# Setting strain along [001] under uniaxial stress so that MgGeO3 (Pnma) has the wanted mean nearest-neighbour distance

At which strain along [001] under uniaxial stress does the mean nearest-neighbour distance of MgGeO3 (Pnma) reach 1.9316 Å, within 0.0007 Å? We answer this with MACE-MPA-0 calculations in MACE 0.3.16. We can only run the calculations at -3, -1.5, 0, +1.5 and +3 %.

Run one is at -1.5 %. It gives 1.9392 Å. The value so far is too high. Since stretching a crystal usually moves its atoms apart, we move to -3 %, which gives 1.9321 Å. This is within the tolerance, so the search ends here.